# Finding the strain along [1-100] under uniaxial stress that gives SiGe2Pb (R3m) a chosen volume per atom

The task is to find the strain along [1-100] under uniaxial stress at which SiGe2Pb (R3m) has a volume per atom of 26.92 Å³, within 0.02 Å³. The calculations use PET-OMat-S in UPET 0.3.1. Runs are possible only at -3, -2, -1 and 0 %.

The search begins at 0 %, which gives 27.30 Å³. So far the value is too high. It is known that stretching a crystal usually gives it more volume. This points to -1 % as the next setting. The result is 27.18 Å³. The linear estimate from the last two runs is about -3.2 %. The next run uses the nearest available setting, -3 %, and gives 26.92 Å³. This is within the tolerance. The search ends.